The biaxial strain in the (001) plane at which the volume per atom of NiCu2Sn (Cmcm) reaches 14.148 Å³, within 0.020 Å³, is determined from PBE calculations performed with VASP. The search was confined to the discrete settings -1, -0.5, 0, +0.5 and +1 %.

The search is started at +0.5 %, where 14.066 Å³ is obtained.

Because stretching a crystal usually gives it more volume and the current value was too low, +1 % was chosen for the next run, giving 14.141 Å³. This satisfies the target of 14.148 Å³: at +1 %, a value of 14.141 Å³ is obtained after two runs.